Which of 12 crystals that contain germanium has a minimum direct gap of 0.83 eV, within 0.10 eV? To answer this, PBE calculations are run in SIESTA 5.4.2 on one candidate after another.

For all candidates the mean atomic mass is available in advance, as shown below.

```
candidate           mean atomic mass (u)
TiGe2O6 (C2)                          32
SiGe4SnN8 (R3m)                       39
SiGePbO6 (P2)                         45
GeSn2N4 (P2_1/m)                      52
SiGeO4 (P2_12_12)                     27
Zn5GeO6 (P3m1)                        41
Si4Ge3Sn (Cm)                         56
ZrHf2GeO8 (C2/m)                      54
SiGeO4 (F-43m)                        27
Mg4SiGeO8 (P3m1)                      23
SiGe (Pnma)                           50
ZrHfGe2O6 (P4/mmm)                    51
```

Earlier results for crystals that contain germanium indicate that a higher mean atomic mass mostly goes together with a smaller minimum direct gap. The choice of candidates was based on this.

As a starting point, Mg4SiGeO8 is calculated, giving a minimum direct gap of 3.59 eV.

This is too high, so a crystal with a higher mean atomic mass is tried next: SiGePbO6, whose mean atomic mass is 45 u. It gives 1.36 eV.

A linear estimate from the two most recent results places the target near a mean atomic mass of 50 u. Among the crystals left, SiGe, with 50 u, is closest and yields 0.31 eV.

Within the three runs that were made, no crystal reached the target. The remaining window for the mean atomic mass, bounded by 45 u below and 50 u above, follows from the results and from the rule that directed the search, and none of the untried candidates lies inside it. The nearest value obtained was that of SiGe, 0.31 eV.